The maximum atomic spin moment of MnFeNi2 (Pmmm) depends on the biaxial strain in the (100) plane, and the task is to find the setting at which it equals 3.36 μB within 0.01 μB. All calculations use PBE in SIESTA. Only the settings -2, -1, 0, +1 and +2 % are available for the runs.

Starting at +2 %, the calculation returns 3.38 μB.

With the first run at an extreme setting and its value too high, all remaining choices lay on one side. Of these, +1 % was taken next. Its result was 3.36 μB.

The value now agrees with the target of 3.36 μB within the tolerance, and the search is complete after two runs.